Which of 11 crystals that contain vanadium has a formation energy of -0.6626 eV/atom, within 0.1000 eV/atom, is determined by calculating the formation energy for one candidate at a time with PBEsol in SIESTA 5.4.2. Values of volume per atom from earlier calculations are available for all candidates. They are given below.

| candidate | structure | volume per atom (Å³) |
|---|---|---|
| TaV2W3 | Cmmm | 15.2 |
| NbVWO8 | Cm | 13.3 |
| VFeO4 | Cmmm | 9.1 |
| V2MoO8 | Cmm2 | 12.9 |
| TiTaNbVO8 | Cm | 12.7 |
| V3In3As8 | Pm | 23.9 |
| ZrV2Si2 | I4/mmm | 15.0 |
| V2In | I4/mmm | 15.7 |
| TaVSi2 | R-3m | 15.4 |
| HfNbV2N4 | P3m1 | 9.7 |
| VSbC2 | P6_3mc | 14.0 |

Among crystals that contain vanadium, a larger volume per atom has mostly gone with a higher formation energy in earlier results. The choice of candidate is guided by this.

For TaV2W3, the first candidate, a formation energy of -0.0546 eV/atom is obtained.

As the last value lies above the target, NbVWO8, with a smaller volume per atom of 13.3 Å³, follows. It yields -2.5233 eV/atom.

From a straight line through the two most recent points, a volume per atom of about 14.7 Å³ is expected to meet the target. Among those left, ZrV2Si2 (15.0 Å³) is nearest, and its result is -0.6731 eV/atom.

The crystal sought is thereby found, and no further candidates are examined.